The aim is to find, among 12 crystals that contain aluminium, a crystal with a maximum zone-centre phonon frequency without LO shift of 1109.0 cm⁻¹, allowing 20.0 cm⁻¹. Calculations with MACE-MPA-0 in MACE are done for one candidate after another. Each candidate's mean nearest-neighbour distance is known from earlier calculations. These values are shown below.

```
candidate      structure  mean nearest-neighbour distance (Å)
AlB4PN4              R3m                                 1.61
La2ScAlO6          P-6m2                                 2.06
AlGa3In2N6            Cm                                 1.96
Al6Cu5Rh            Pmmm                                 2.58
AlGa3Ag4O8         P-3m1                                 2.04
AlGaAu      half-Heusler                                 2.65
LiGdAl3             I4mm                                 2.62
AlAgRhRu           F-43m                                 2.68
LaSc2AlO6             R3                                 2.03
AlNiCu2             R-3m                                 2.55
ScAl2BiO6          P-3m1                                 1.95
AlInCO            P6_3mc                                 2.01
```

Within crystals that contain aluminium, earlier results link a larger mean nearest-neighbour distance to a lower maximum zone-centre phonon frequency without LO shift in most cases, which offers a guide for the search. For AlGa3In2N6, the first candidate, the calculated maximum zone-centre phonon frequency without LO shift is 703.8 cm⁻¹. Since the value is too low, we move to a crystal with a smaller mean nearest-neighbour distance, namely AlB4PN4 at 1.61 Å. Its result is 1095.6 cm⁻¹. This crystal is therefore the one being looked for, and the search stops.